We seek, among 14 crystals that contain aluminium, a crystal whose band gap is 0.63 eV, to within 0.08 eV. Candidates are calculated one after another with PBE in Quantum ESPRESSO.

Previous calculations supply the formation energy for all candidates. They are listed below.

| candidate | structure | formation energy (eV/atom) |
|---|---|---|
| AlGa5As2P4 | P3m1 | −0.2660 |
| Sc2Al2GaN5 | C2/m | −1.1978 |
| AlIn2SbAs2 | Cm | −0.2376 |
| AlAs | zinc blende | −0.4900 |
| TiAlInCu | P4mm | −0.1749 |
| AlCuPt2 | P3m1 | −0.3270 |
| RbHf2AlSO5 | Pmmm | −2.4697 |
| Al2Ga5InAs8 | Cm | −0.3479 |
| AlGa3Sb2P2 | Fmm2 | −0.2485 |
| Al2CoPtRu2 | P4mm | −0.3762 |
| Al2Cu | I4/mcm | −0.1668 |
| Al3B2As3P2 | R3m | −0.1895 |
| La3Al2GaO9 | P-3m1 | −3.0407 |
| La2AlBiO6 | P4/mmm | −2.3049 |

Among crystals that contain aluminium, a higher formation energy has in earlier results mostly gone together with a smaller band gap. The search draws on this tendency.

The first candidate is TiAlInCu. Its band gap comes out as 0.00 eV. Too low a result points to a crystal with a lower formation energy. The choice is Sc2Al2GaN5, with −1.1978 eV/atom. It yields 1.08 eV. Through the two latest results we draw a straight line, which meets the target near a formation energy of −0.7716 eV/atom. We take AlAs, with −0.4900 eV/atom, and obtain 1.50 eV. The result for AlAs moved away from the target, against the rule of thumb. The formation energy is evidently not all that counts. The search continues. The next candidate, Al3B2As3P2, has a higher formation energy of −0.1895 eV/atom, since the last result was too high. It gives 0.64 eV. The tolerance is satisfied. The search ends with this crystal.